The task is to pick out, from 9 crystals of three elements, one that has a formation energy of -1.1031 eV/atom within 0.0900 eV/atom. We calculate the formation energy for a single candidate at a time with SevenNet-0, run in SevenNet.

The table below gives the mean atomic mass of each candidate, a value we already know before the search begins.

| candidate | mean atomic mass (u) |
|---|---|
| ZnAl2O4 (spinel) | 26.2 |
| TaMoC2 (P-3m1) | 75.2 |
| Ni2CuSn (R3m) | 74.9 |
| Hg2SeS (P3m1) | 128.1 |
| Ni4Ag5Sn3 (P3m1) | 94.2 |
| InBiO3 (C2/m) | 74.4 |
| MgHf2Ti (Pmm2) | 107.3 |
| NaBiO3 (R-3c) | 56.0 |
| Ge2OF5 (C2/m) | 32.0 |

Earlier work on crystals of three elements shows a trend that helps here, since a higher mean atomic mass tends to come with a higher formation energy. Following this trend, we can pick the next candidate more sensibly.

The first candidate is Ni4Ag5Sn3, and the calculation gives a formation energy of 0.0376 eV/atom.

This is too high, so we next try a crystal with a lower mean atomic mass: NaBiO3, whose mean atomic mass is 56.0 u. It gives -1.1274 eV/atom.

NaBiO3 meets the target with -1.1274 eV/atom, so the search ends after two runs.